Which strain along [0001] under uniaxial stress gives Zn2SeS (R3m) the wanted minimum direct gap

The question for Zn2SeS (R3m) is which strain along [0001] under uniaxial stress gives a minimum direct gap of 1.45 eV within 0.01 eV. Runs with PBEsol in FLEUR MaX-R8.1 settle it. Only the settings -1.2, 0, +1.2 and +2.4 % can be computed, and the search is restricted to them.

A first run at 0 % yields 1.42 eV. Too low, but a single run does not tell us the direction. At -1.2 % the result is 1.47 eV. Between the neighbouring settings -1.2 % and 0 %, the result passes 1.45 eV, but neither setting lands within the tolerance. The best available is -1.2 %, which gives 1.47 eV. Interpolating linearly between the two results gives an estimate of about -0.7 %.